In this section, the share of Ag replaced by Na was sought at which the lattice parameter a of CuAgCl2 (P3m1) reached 3.9151 Å to within 0.0090 Å. The runs were made with PBEsol in GPAW 26.7.0. No settings other than 0, 33.3, 66.7 and 100 % could be used for the runs.

The search began at 66.7 %, where the value came out at 3.8954 Å. The value was too low. Since one run alone did not indicate the direction, a second one followed at 33.3 %, giving 3.8535 Å. The previous step had been in the wrong direction. A run on the opposite side, at 100 %, gave 3.9429 Å. Although the target of 3.9151 Å lay between the results of the adjacent settings 66.7 % and 100 %, neither result fell within the tolerance. 66.7 % came closest, giving 3.8954 Å. Interpolating linearly between the two results, the target would have been reached at about 81 %.